We look for a crystal among 16 crystals that contain sulfur whose band gap is 3.367 eV, to within 0.100 eV. Each candidate is calculated in turn with PBE0, using PySCF. Structural relaxation had been done separately, with PBEsol, prior to the calculations reported here.

To guide the choice, the table below gives the known mean atomic mass of every candidate.

```
candidate,structure,mean atomic mass (u)
NbCu3S4,P-43m,51
Pb2TeS,R-3m,144
SnS,Pnma,75
Cd3TeS2,P3m1,88
CdPbS2,P-4m2,96
K2BiSbS4,C2/m,67
Hg2SeS,P-4m2,128
CdS,wurtzite,72
Hg3TeS2,P3m1,132
Hg2SeS,P3m1,128
Rb2S,antifluorite,68
Cd4TeSeS2,P3m1,90
PbS,rock salt,120
AlAgS2,R3m,50
AlAgS2,I-42d,50
CdHgTeS,P3m1,118
```

Since earlier results for crystals that contain sulfur show that a higher mean atomic mass mostly goes with a smaller band gap, the mean atomic mass serves as a guide in this search.

We start with Cd4TeSeS2, which gives 1.310 eV. That is below the target, so we choose AlAgS2 (R3m), whose mean atomic mass of 50 u is lower. It gives 3.313 eV. Since this is within the tolerance of the target, no further crystals need to be examined.